Searching among crystals that contain scandium for a given band gap

This search runs through 9 crystals that contain scandium to find a band gap of 1.089 eV, allowing 0.100 eV. Calculations with PW91 in SIESTA are done for one crystal at a time. All structures had been relaxed with PBE before these calculations. The candidates and their known mean atomic masses are listed here.

| candidate | mean atomic mass (u) |
|---|---|
| Sc3AlGaN5 (Imm2) | 30.2 |
| Sc2Ge2Te4S (Cm) | 86.4 |
| ScAlO3 (R-3c) | 24.0 |
| ScGa3In2N6 (Cm) | 47.3 |
| Sc2GaFe3 (P6_3/mmc) | 54.5 |
| YScO3 (R-3c) | 36.4 |
| MgSc2Si2O8 (P-3c1) | 23.0 |
| Sc2AlBiO6 (R3) | 42.2 |
| LaYSc2O6 (P-3m1) | 41.4 |

Earlier results for crystals that contain scandium show that those with a higher mean atomic mass mostly have a smaller band gap. This guides the choice. Starting with YScO3, the result is 3.421 eV. A value above the target calls for a higher mean atomic mass. The choice is Sc2GaFe3, whose mean atomic mass is 54.5 u, and its result is 0.000 eV. A linear estimate places the target at a mean atomic mass of about 48.7 u. Among those not yet calculated, ScGa3In2N6 comes closest with 47.3 u. It yields 1.047 eV. This is the crystal sought. The search ends after three runs.